Among 12 crystals of space group Cm, I looked for one with a minimum direct gap of 4.14 eV, within 0.20 eV. I calculated the minimum direct gap with PBE in GPAW 26.7.0, one candidate at a time. Here are the candidates with their formation energy, as found in earlier calculations:

| candidate | formation energy (eV/atom) |
|---|---|
| Sc2TiSiO7 | -3.191 |
| ScInO3 | -2.464 |
| SiGe2Sn3C6 | 0.553 |
| Si3Ge5 | 0.037 |
| Rb2K2Se3S3 | -0.793 |
| SiGeO4 | -2.112 |
| Ge5Te4S | -0.113 |
| In4Te2SeS | -0.351 |
| Al2In3BN6 | -0.302 |
| GeSnS2 | -0.314 |
| Ge2SnTe2Se | -0.184 |
| Cs4P3Br3 | -1.017 |

Earlier results show that, among crystals of space group Cm, a higher formation energy mostly goes with a smaller minimum direct gap. This guided which candidate I tried next.

1. I calculated GeSnS2 first. The result was 0.29 eV.
2. That is too low, so I moved to a crystal with a lower formation energy: Sc2TiSiO7, at -3.191 eV/atom. It gave 4.08 eV.

With this result within the tolerance, the search is over after two runs, and this is the crystal I was after.